### Mean nearest-neighbour distance of AlN (wurtzite) as a function of biaxial strain in the (0001) plane

The aim was to find the biaxial strain in the (0001) plane that brings the mean nearest-neighbour distance of AlN (wurtzite) to 1.8845 Å, within 0.0010 Å. I calculated it with MEAM in LAMMPS. Only the settings -2, -1, 0, +1 and +2 % are open to calculation here.

I started at 0 %, which gives 1.8930 Å. The current value is too high. From physics, stretching a crystal usually moves its atoms apart. The next setting is therefore -2 %, and there the value is 1.8759 Å. A straight line through the two latest runs points to about -1.0 %. The nearest available setting is -1 %, where I obtained 1.8842 Å. This is within the tolerance, so I ended the search here.